**A target minimum optical phonon frequency among crystals that contain gallium**

The question is which of 9 crystals that contain gallium has a minimum optical phonon frequency of 40 cm⁻¹, within 3 cm⁻¹. The minimum optical phonon frequency is calculated with PBE in the unnamed plane-wave code, one candidate at a time.

For reference, the table gives the mean nearest-neighbour distance of all candidates. The numbers are from earlier calculations.

```json
[
  {"candidate": "Ga3InSb2As2 (P3m1)", "mean nearest-neighbour distance (Å)": 2.60},
  {"candidate": "Ga2HgTe4 (I-4)", "mean nearest-neighbour distance (Å)": 2.70},
  {"candidate": "Ga3InN4 (Cm)", "mean nearest-neighbour distance (Å)": 1.99},
  {"candidate": "Ga2In3N5 (R3m)", "mean nearest-neighbour distance (Å)": 2.05},
  {"candidate": "AlGa4N5 (I-4m2)", "mean nearest-neighbour distance (Å)": 1.95},
  {"candidate": "GaBP2 (P3m1)", "mean nearest-neighbour distance (Å)": 2.09},
  {"candidate": "LiGaTe2 (R3m)", "mean nearest-neighbour distance (Å)": 2.62},
  {"candidate": "Ga2Te5 (I4/m)", "mean nearest-neighbour distance (Å)": 2.73},
  {"candidate": "AlGaIn2S6 (R3)", "mean nearest-neighbour distance (Å)": 2.46}
]
```

Earlier results for crystals that contain gallium show a trend. Those with a larger mean nearest-neighbour distance mostly have a lower minimum optical phonon frequency. This trend guides the choice of candidates.

The first candidate is AlGa4N5. Its minimum optical phonon frequency comes out as 127 cm⁻¹. The value exceeds the target. The search moves to a larger mean nearest-neighbour distance. Ga2HgTe4 has 2.70 Å and gives 41 cm⁻¹. The search is complete after two runs. This crystal meets the target.